We want the volume per atom of KZnP (P6_3/mmc) at 23.81 Å³, within 0.06 Å³, and need the biaxial strain in the (0001) plane that gets us there. Method: PBE+D4, program: CP2K 2026.2. The available settings are limited to -1, 0, +1 and +2 %, and the answer must be sought among these.

First run at 0 %: 24.21 Å³. The value so far is too high. Since stretching a crystal usually gives it more volume, the next run uses −1 %, which gives 23.82 Å³. Close enough to 23.81 Å³, so we're done.